Search over pressure for a chosen volume per atom of ScAl2 (cubic Laves)

I looked for the pressure that gives ScAl2 (cubic Laves) a volume per atom of 17.44 Å³, allowing 0.08 Å³ either way. The calculations use PBE in Quantum ESPRESSO 7.5. The available runs cover 0, 2.5, 5 and 10 GPa and nothing in between.

I start at 2.5 GPa and get 17.66 Å³. At this point the value was too high, and it is known that pressure lowers the volume per atom. Following that, I tried 10 GPa, which gave 16.51 Å³. From a straight line through the last two runs I expect the target near 3.9 GPa, so I go to 5 GPa, the closest available. The result is 17.24 Å³. Neither 2.5 GPa nor 5 GPa gives a result within the tolerance, although these neighbouring settings bracket the target of 17.44 Å³. 5 GPa is the closer of the two, with 17.24 Å³. If the value changes linearly between them, the target lies at about 3.8 GPa.